In this section I look among 11 crystals that contain tellurium for one whose mean nearest-neighbour distance is 2.9555 Å, to within 0.0200 Å. Each candidate was calculated in turn with PBE, using VASP 6.6.1.

The candidates and their known mean atomic masses are as follows.

```
candidate,structure,mean atomic mass (u)
Mn2TeS,Cm,67.4
BeCdHgTe3,P3m1,117.5
InCuTe2,P4/mmm,108.4
NaBiTeSe,P3m1,109.6
MgTe,rock salt,76.0
Li2SnTeO6,R3,35.6
BaMgTe4,P2_1/c,112.0
Ga2TeS,R-3m,74.8
GeSn4Te4Se,R3m,113.7
LiPTe2,R3m,73.3
Cd4TeS3,Amm2,84.2
```

Among crystals that contain tellurium, a higher mean atomic mass has mostly gone together with a larger mean nearest-neighbour distance in earlier results, and I let this guide my choice. The first candidate is GeSn4Te4Se, with a mean nearest-neighbour distance of 3.0049 Å. Since the value exceeds the target, the next candidate should have a lower mean atomic mass. I chose NaBiTeSe (109.6 u) and obtained 2.8713 Å. Too low. The next choice is therefore BaMgTe4, with a higher mean atomic mass of 112.0 u. Its result is 2.9653 Å. With this, I have found the crystal sought. The search took three runs.